Using PySCF at the LDA level, we search for the strain along [001] under uniaxial stress that brings the minimum direct gap of SiGeO4 (Cmmm) to 2.981 eV within 0.020 eV. Prior to these calculations, the geometries were relaxed using PBEsol. The accessible settings are limited to -2.4, -1.2, 0, +1.2 and +2.4 %.

A first calculation at 0 % returns 2.845 eV. The value falls short of the target. Since a single run gives no direction, we try +2.4 % next, obtaining 2.602 eV. Next comes −1.2 %, the setting closest to the linear estimate of about −1.3 %. It gives 2.968 eV. The result agrees with the target of 2.981 eV within the tolerance, and the search is complete.